## Matching a target formation energy within crystals that contain tin

Goal: one of 8 crystals that contain tin with a formation energy of -0.21 eV/atom, within 0.04 eV/atom. Candidates are calculated singly with PBEsol in VASP.

The candidates and their known mean atomic mass are as follows.

| candidate | mean atomic mass (u) |
|---|---|
| Ta6InSn (Pm-3) | 164.9 |
| Zn3Pt3Sn2 (Pm) | 127.3 |
| La2FeSnS6 (Fm-3m) | 64.5 |
| Rb2SnPbI6 (P4/mmm) | 125.8 |
| GeSnTe2 (R-3m) | 111.6 |
| Si4GeSn2PbO16 (Cm) | 36.9 |
| AgAu5Sn6 (P-3m1) | 150.4 |
| Li2La2Si2Sn (Cmc2_1) | 66.7 |

Among crystals that contain tin, a higher mean atomic mass has mostly gone with a higher formation energy in earlier results, and this guides my choice.

I start with Zn3Pt3Sn2, which gives -0.38 eV/atom. The result is below the target. Next is AgAu5Sn6, with a higher mean atomic mass of 150.4 u, which gives -0.19 eV/atom. With this crystal the search is complete after two runs.